At which biaxial strain in the (001) plane does the strain normal to the plane of Mn2ZnCdTe4 (Cm) come to 2.3 %, within 0.2 %? This was determined from PBEsol calculations performed in VASP. Runs are available at -2, -1, +1 and +2 % and at no other settings.

An initial calculation at +1 % returned -1.2 %. It is known that a crystal that is stretched in a plane usually gets thinner across it. With the current value too low, the search moved to -1 %, where the result was 1.2 %.

A linear estimate based on the last two runs places the target near -1.9 %. We therefore calculated at -2 %, the closest available setting, and obtained 2.3 %. With this value inside the tolerance, the search was concluded.